Tuning the volume per atom of ZrHf3Nb2N6 (P3m1) by biaxial strain in the (0001) plane

Calculations with PBE in Quantum ESPRESSO 7.5 determine the biaxial strain in the (0001) plane at which the volume per atom of ZrHf3Nb2N6 (P3m1) comes to 11.11 Å³, within 0.02 Å³. The available settings are limited to -3, -2, -1 and 0 %.

A first calculation at 0 % yields 11.47 Å³. So far the value was too high. The next setting, -1 %, lies on the side indicated by the fact that stretching a crystal usually gives it more volume. Its result was 11.35 Å³. A linear estimate from the last two results puts the target near -3.0 %. The closest setting is -3 %, which gives 11.12 Å³. The value is close enough to the target, so no further run is needed. The search took three runs.

The complete sequence of runs is given in the following table.

| strain (%) | volume per atom (Å³) |
|---|---|
| 0 | 11.47 |
| -1 | 11.35 |
| -3 | 11.12 |